## Tuning the electron affinity of NaClO4 (Cmcm) by thickness of a film with (001) faces

The thickness of a film with (001) faces required for NaClO4 (Cmcm) to have an electron affinity of 2.005 eV, within a tolerance of 0.003 eV, is found through a series of PBEsol calculations in Quantum ESPRESSO. Calculations are available only at the settings 3.6, 7.1, 10.7 and 14.2 Å.

Starting at 7.1 Å, the calculation returns 1.997 eV. As the value falls short of the target and the direction of change is not yet known, a further run at 10.7 Å is made. It yields 2.005 eV. The result therefore matches the target of 2.005 eV within the tolerance, and no further runs are needed.